This section looks for a formation energy of -0.497 eV/atom, within 0.070 eV/atom, among 12 crystals of space group C222. We compute the formation energy of each candidate separately, with MACE-MPA-0 in MACE 0.3.16.

Earlier calculations give the mean nearest-neighbour distance of each candidate. The table lists these values.

| candidate | mean nearest-neighbour distance (Å) |
|---|---|
| Y2FeCo3B4 | 2.177 |
| Hf2CoPd3Si4 | 2.443 |
| Al8Cu2PtIr | 2.574 |
| MgZn8CuO10 | 1.997 |
| AlGaInSb2As | 2.774 |
| Hf2CoIr3Si4 | 2.447 |
| Hf2CoPt3Si4 | 2.440 |
| Cr8CN3 | 1.923 |
| Hf2CoNi3Si4 | 2.379 |
| CoAgSn8 | 2.719 |
| Ti2TaNbO8 | 1.988 |
| Si3Sn9O16 | 1.929 |

Earlier work on crystals of space group C222 shows a trend. A larger mean nearest-neighbour distance mostly comes with a higher formation energy. The next candidate is chosen with this in mind.

The first candidate is MgZn8CuO10. Its formation energy comes out at -1.574 eV/atom. Too low. The next candidate should have a larger mean nearest-neighbour distance. Hf2CoNi3Si4, at 2.379 Å, gives -0.766 eV/atom. The last two results suggest, on a straight line, a mean nearest-neighbour distance of about 2.506 Å. So Hf2CoIr3Si4 comes next, with 2.447 Å. It gives -0.834 eV/atom. The calculation for Hf2CoIr3Si4 moved away from the target. So the rule based on the mean nearest-neighbour distance does not always hold. The search proceeds. Since the result is too low, Al8Cu2PtIr comes next. Its mean nearest-neighbour distance of 2.574 Å is larger. The calculation gives -0.473 eV/atom. This is the crystal that was sought.